## A search among gallium-doped crystals for a given substitution energy

This search goes through 12 gallium-doped crystals to find one with a substitution energy of 3.24 eV within 0.10 eV. The calculations use PET-OMat-S in UPET 0.3.1, one crystal at a time. Previous calculations have established the change in volume per atom of each candidate. These values are collected here.

```
candidate  crystal structure                      defect  change in volume (%)
Si2GeC                  P3m1  Ga-doped, cell of 36 atoms                   0.7
SrCd2AsP                P4mm  Ga-doped, cell of 30 atoms                  −0.7
CdZnS2                   R3m  Ga-doped, cell of 28 atoms                   0.6
HfSiN2O                 P2_1  Ga-doped, cell of 30 atoms                   2.9
TiAlCo2              Heusler  Ga-doped, cell of 32 atoms                   0.0
TiPt3Si4                  Pm  Ga-doped, cell of 32 atoms                   0.6
CdSiAs2                I-42d  Ga-doped, cell of 40 atoms                  −0.6
Zn4CdSe4S                R3m  Ga-doped, cell of 30 atoms                   1.2
Pb3TeSe2                C2/m  Ga-doped, cell of 30 atoms                  −0.9
BeF2                  P6_222  Ga-doped, cell of 27 atoms                   4.1
BAs              zinc blende  Ga-doped, cell of 32 atoms                   3.8
ZnS                      R3m  Ga-doped, cell of 32 atoms                   0.0
```

Earlier results for gallium-doped crystals show that those with a larger change in volume per atom mostly have a higher substitution energy. This guides the choice of the next candidate.

Starting with Ga-doped ZnS, we obtain a substitution energy of 1.03 eV. Since the value is too low, the next candidate is Ga-doped HfSiN2O, with a larger change in volume per atom of 2.9 %. Its result is 3.30 eV. This crystal therefore meets the requirement, which completes the search.